The question is which pressure gives Al2B2SbN3 (Amm2) a lattice parameter b of 7.6219 Å, with a tolerance of 0.0100 Å. PET-OMAD-S calculations in UPET 0.3.1 settle it. Runs are restricted to 0, 2, 4, 6 and 8 GPa, and the search is confined to these settings.

The search begins at 0 GPa, with a result of 7.8331 Å. It is known that pressure usually shortens the lattice parameters. Because the current value is too high, the next run used 4 GPa and obtained 7.6928 Å.

A straight line through the last two runs reaches the target at about 6.0 GPa. The nearest available setting, 6 GPa, gives 7.6644 Å. A linear estimate puts the target at roughly 9.0 GPa, so the next run is at 8 GPa, the closest setting. It gives 7.6253 Å. This is within the tolerance. The search is complete after four runs.